# Finding the biaxial strain in the (111) plane at which SiC (zinc blende) reaches a target phonon-limited electron mobility at 300 K normal to the strained plane

Calculations with r2SCAN in VASP were used to determine the biaxial strain in the (111) plane at which SiC (zinc blende) attains a phonon-limited electron mobility at 300 K normal to the strained plane of 2168 cm²/(V s), within 20 cm²/(V s). The mobility also draws on other calculations: HSE06 bands from VASP, and GGA electron–phonon couplings from Quantum ESPRESSO. Only the settings -0.5, 0, +0.5 and +1 % are accessible in the present set of runs.

The first run, at +1 %, gives 1938 cm²/(V s).

+0.5 % was tried next, because the first run, made at the end of the range of settings, gave a value that was too low and left candidates on one side only. It gave 2044 cm²/(V s).

A straight line through the last two runs reaches the target at about -0.08 %. The nearest available setting, 0 %, gives 2158 cm²/(V s).

Since this result is within the tolerance, no further runs were needed. In total, the search took three runs.